Which of 15 crystals that contain silicon has a minimum direct gap of 2.16 eV, within 0.10 eV? The minimum direct gap is calculated for one candidate at a time, with r2SCAN in VASP.

Table of formation energies, one per candidate, from earlier calculations:

| candidate | structure | formation energy (eV/atom) |
|---|---|---|
| BeSiAs2 | I-42d | -0.30 |
| La2Ag2Si3O10 | I4/mmm | -2.63 |
| ZrHfSi2O8 | Pmmm | -3.04 |
| BaSiO3 | cubic perovskite | -2.77 |
| LuAlSi2O7 | C2/c | -3.25 |
| CdCu2SiTe4 | I-42m | -0.24 |
| Tl6SiGeF14 | Cmmm | -2.52 |
| ZrSi2GeO8 | P-1 | -2.74 |
| SiSn2 | Imm2 | 0.12 |
| Si5Ge3 | P3m1 | 0.03 |
| Na2HgSiO4 | C222_1 | -1.99 |
| Si3SnO8 | Pmmm | -2.48 |
| HfSi3C4 | Amm2 | -0.17 |
| WSiO5 | I4mm | -2.35 |
| Rb4SiO4 | P-1 | -2.18 |

The search relies on earlier results for crystals that contain silicon. In these, the minimum direct gap is mostly smaller where the formation energy is higher.

Starting candidate: Tl6SiGeF14, with 3.92 eV. Too high. So the next pick has a higher formation energy. BeSiAs2, with -0.30 eV/atom, gives 1.34 eV. Too low. So the next pick has a lower formation energy. Na2HgSiO4, with -1.99 eV/atom, gives 2.14 eV. This is the crystal that was looked for. The search ends here.